Selecting one of the crystals of space group P-4m2 by its minimum optical phonon frequency

To find which of 9 crystals of space group P-4m2 has a minimum optical phonon frequency of 41 cm⁻¹ within 3 cm⁻¹, I calculated the candidates one by one with PBEsol+D3(BJ) in GPAW 26.7.0. From earlier calculations, I have the following values of mean nearest-neighbour distance for the candidates.

```json
[
  {"candidate": "Al2SbP", "mean nearest-neighbour distance (Å)": 2.4491},
  {"candidate": "In2AsP", "mean nearest-neighbour distance (Å)": 2.5485},
  {"candidate": "Ga2AsP", "mean nearest-neighbour distance (Å)": 2.3846},
  {"candidate": "KLiSnN2", "mean nearest-neighbour distance (Å)": 2.2229},
  {"candidate": "GaAl3N4", "mean nearest-neighbour distance (Å)": 1.8985},
  {"candidate": "ZnHgS2", "mean nearest-neighbour distance (Å)": 2.3648},
  {"candidate": "Al2AsP", "mean nearest-neighbour distance (Å)": 2.3820},
  {"candidate": "MgHgS2", "mean nearest-neighbour distance (Å)": 2.4486},
  {"candidate": "InAlSb2", "mean nearest-neighbour distance (Å)": 2.6799}
]
```

In earlier results for crystals of space group P-4m2, the ones whose mean nearest-neighbour distance is larger mostly have a minimum optical phonon frequency that is lower. This trend, which I apply only within crystals of space group P-4m2, guided the choice. For the first candidate, Al2SbP, the calculation gives 85 cm⁻¹. The value is above the target. Moving to a larger mean nearest-neighbour distance, I calculated InAlSb2, whose mean nearest-neighbour distance is 2.6799 Å, and found 43 cm⁻¹. This crystal is therefore the one I was looking for.